The question is at which pressure the density of HfTiO4 (I-4m2) reaches 6.54 g/cm³, within 0.02 g/cm³. I answered it with PBE calculations in VASP. The only settings I can do runs at are 0, 5, 10 and 15 GPa.

First I tried 0 GPa. That gives 6.21 g/cm³. At this point the value is too low. Since pressure raises the density, I moved to 5 GPa, which gave 6.38 g/cm³. A linear estimate from the last two runs gives roughly 9.7 GPa, so the next run was at 10 GPa, the closest I can do, with 6.54 g/cm³. This is close enough to 6.54 g/cm³, so no further runs were needed.